## Finding the biaxial strain in the (001) plane at which MnFe2Ni7Pd2 (P4mm) reaches a target density

Here is how I found the biaxial strain in the (001) plane at which MnFe2Ni7Pd2 (P4mm) has a density of 9.45 g/cm³, to within 0.01 g/cm³. All runs were done with PBEsol in VASP. Runs are possible only at -1, 0, +1 and +2 %, so that is the set of settings to choose from.

My starting point was 0 %, and the result there was 9.52 g/cm³.

The value so far was too high, and since stretching a crystal usually lowers its density, the next setting had to lie on the side that corrects this. I chose +1 %, which gave 9.45 g/cm³. Since this lies within the tolerance, the search was complete after two runs.